Finding the shear strain between [110] and [001] that gives FeO (rock salt) a chosen Fermi velocity

We want to know at which shear strain between [110] and [001] the Fermi velocity of FeO (rock salt) comes to 3.19 ×10⁵ m/s, allowing a deviation of 0.01 ×10⁵ m/s. Calculations with PBEsol in Quantum ESPRESSO 7.5 give the answer. You may choose only among 0, +1.5, +3 and +4.5 %, since no other settings can be run.

As a starting point, we take 0 %. The result is 3.33 ×10⁵ m/s.

The first run was made at an extreme setting, and the result was above the target. This leaves settings on one side only. We therefore try +3 % next and obtain 3.25 ×10⁵ m/s.

A straight line through the last two runs reaches the target at about +5.2 %. The nearest available setting is +4.5 %, which gives 3.19 ×10⁵ m/s.

With this result close enough to 3.19 ×10⁵ m/s, the search ends after three runs.